Calculations with PBEsol, performed in the unnamed plane-wave code, are used to find the strain along [001] under uniaxial stress that brings the transverse strain of PtMo (Pmma) to 0.202 % within 0.030 %. The settings accessible to the calculations are restricted to -1, -0.5, +0.5 and +1 %.

The initial run is performed at +0.5 % and gives -0.118 %. Because a crystal that is stretched in one direction usually shrinks across it, and the current value is too low, the search was moved to -0.5 %. There, 0.129 % was obtained. The last two runs define a straight line that meets the target near -0.80 %. The closest setting that can be used is -1 %, which gives 0.257 %. Between the neighbouring settings -1 % and -0.5 %, the calculated values enclose the target of 0.202 %, yet neither is close enough to it. Of the two, -1 % is closer, giving 0.257 %. The target is estimated by linear interpolation to be reached near -0.79 %.